The question is which thickness of a film with (110) faces brings the electron affinity of MgSiN2 (I-42d) to 2.92 eV, within 0.02 eV. It is answered with PBE in Quantum ESPRESSO 7.5. Values are available at 4.9, 6.5, 8.2 and 9.8 Å. Other settings have no entries.

The first run, at 4.9 Å, gives 3.06 eV. At the end setting of the first run, the value was too high. So the search can only move one way. 8.2 Å comes next, with a result of 2.84 eV. The results at 4.9 Å and 8.2 Å bracket the target. We run at 6.5 Å, which lies between them, and get 2.93 eV. That is within the tolerance. In total the search took three runs.